### Screening crystals that contain selenium for a chosen effective hole mass

The question is which of 12 crystals that contain selenium has an effective hole mass of 0.50 mₑ within 0.02 mₑ. To answer it, we calculate the effective hole mass with LDA in CP2K, taking the candidates one by one.

Before starting, we list the band gap of each candidate, which is known from earlier calculations.

| candidate | structure | band gap (eV) |
|---|---|---|
| Zn6Te3SeS2 | P-4m2 | 0.88 |
| Cd4PbTe4Se | R3m | 0.52 |
| In3Se2S | Cm | 0.34 |
| Cs2GaInSe4 | I-42m | 1.77 |
| Si2SeS3 | Cm | 2.03 |
| Cd6SeS5 | P3m1 | 0.57 |
| In4Se3S | Cm | 0.33 |
| Zn3HgSeS3 | P3m1 | 0.74 |
| K2GaInSe4 | I-42m | 1.83 |
| Cd5TeSeS3 | Imm2 | 0.35 |
| AlInTeSe | Pm | 0.59 |
| Mg3Zn5Te6Se2 | R3m | 0.78 |

Among crystals that contain selenium, a larger band gap has mostly gone together with a larger effective hole mass in earlier results. We use this trend to decide which candidate to try next. Our first choice is Cd4PbTe4Se, for which we obtain 0.31 mₑ. Since the value is too low, the search turns to a larger band gap, choosing Zn6Te3SeS2 (0.88 eV). It gives 0.21 mₑ. Against the rule of thumb, the result for Zn6Te3SeS2 moved away from the target, so the band gap alone does not settle the matter. We proceed with the next step. As the last result is too low, we pick Cs2GaInSe4, whose band gap of 1.77 eV is larger, and find 0.51 mₑ. The search ends with Cs2GaInSe4, whose value of 0.51 mₑ meets the target after three runs.